# In-plane stress of Si3Ge4Sn (Cm) as a function of biaxial strain in the (100) plane

We asked at which biaxial strain in the (100) plane the in-plane stress of Si3Ge4Sn (Cm) reaches 1.37 GPa, to within 0.30 GPa, and answered this with r2SCAN calculations in the unnamed code. Runs could be performed only at -1.5, -0.75, +0.75 and +1.5 %.

The search begins at −1.5 %, with a result of −2.98 GPa.

Our value is too low. We know that more stretching needs more tensile stress, so the next setting to try is +0.75 %, and it yields 1.33 GPa. This is within the tolerance of the target, and the search ends here.